**How I found the share of O replaced by F for a chosen lattice parameter a in MgO (rock salt)**

At what share of O replaced by F does MgO (rock salt) reach a lattice parameter a of 4.19 Å, within 0.01 Å? I worked it out with r2SCAN calculations in VASP. I can only run the calculations at 0, 6.25, 12.5 and 25 %, so the answer has to come from one of those settings.

I started at 6.25 % and got 4.24 Å. That is too high, and one run doesn't tell me which way to go, so I made a second run at 25 %. It gives 4.36 Å. That step went the wrong way, so I tried 0 %, on the other side. It gives 4.19 Å. Since this is within the tolerance, I ended the search here.